### Finding the biaxial strain in the (001) plane that gives NiPt3Si3Ge (Pm) the wanted in-plane stress

My target is an in-plane stress of 3.67 GPa for NiPt3Si3Ge (Pm), with a tolerance of 0.40 GPa. I vary the biaxial strain in the (001) plane and calculate each setting with PBE in CP2K 2026.2. My runs are restricted to -1.6, -0.8, +0.8 and +1.6 %.

My first calculation was at -0.8 %. The result is -1.90 GPa.

The value so far was too low. Since more stretching needs more tensile stress, I moved to +1.6 %, on the side this points to, and obtained 3.55 GPa. Since this is within the tolerance, no further runs were needed.